# GaCuSe2 (I-42d) and share of Se replaced by S: a step-by-step search for a wanted density

Here we search for the share of Se replaced by S that brings the density of GaCuSe2 (I-42d) to 4.425 g/cm³, to within 0.060 g/cm³. Each trial is a calculation with r2SCAN in the unnamed plane-wave code. Only 0, 25, 50, 75 and 100 % are available as settings for the runs, and any answer must be chosen from among them.

The first run is made at 50 % and gives a value of 5.037 g/cm³. So far the result is too high. With only one point we do not know which way the setting should move, so a second run at 0 % follows, giving 5.542 g/cm³. The direction of the last step was wrong, so we switch to the other side with a run at 75 %. This yields 4.739 g/cm³. The last step went in the right direction but not far enough, so we continue further to 100 %. This gives 4.408 g/cm³. The result lies within the tolerance, which means the search is finished. Reaching 4.425 g/cm³ took four runs. Interpolating between the calculated points, we estimate that the value would be exactly 4.425 g/cm³ at roughly 98.7 %.